Which of 14 crystals that contain magnesium has a minimum direct gap of 5.208 eV, within 0.200 eV? This was determined by calculating the minimum direct gap of one candidate at a time in VASP with HSE06. For each candidate, mean nearest-neighbour distance is already known from earlier calculations and is listed here:

```
candidate  structure  mean nearest-neighbour distance (Å)
Mg4ZnHgO6      P-3m1                               2.1357
MgHfN2          R-3m                               2.2093
MgSiAs2        I-42d                               2.4210
MgVSbO6           Cm                               1.8292
MgSiO3           R-3                               1.8084
La2MgHfO6        R-3                               2.1206
MgTiN2          R-3m                               2.1002
MgO         wurtzite                               1.9709
MgZnSe2       Pmc2_1                               2.4951
MgSe             R3m                               2.5735
MgBe2N2        P-3m1                               1.8463
Mg4ZnSnO6      P-3m1                               2.1470
MgBe2As2       P-3m1                               2.3813
Mg3AsN         Pm-3m                               2.2729
```

Earlier results for crystals that contain magnesium indicate that those with a larger mean nearest-neighbour distance mostly have a smaller minimum direct gap, and the choice was guided by this. Mg4ZnHgO6 was calculated first and gives 2.604 eV. Too low a value is obtained, so the search moves to a smaller mean nearest-neighbour distance. MgSiO3, at 1.8084 Å, gives 8.309 eV. A straight line through the last two results puts the target at a mean nearest-neighbour distance of about 1.9863 Å. Of the remaining candidates, MgO comes nearest (1.9709 Å), and it gives 5.170 eV. This crystal meets the tolerance and is the one that was looked for.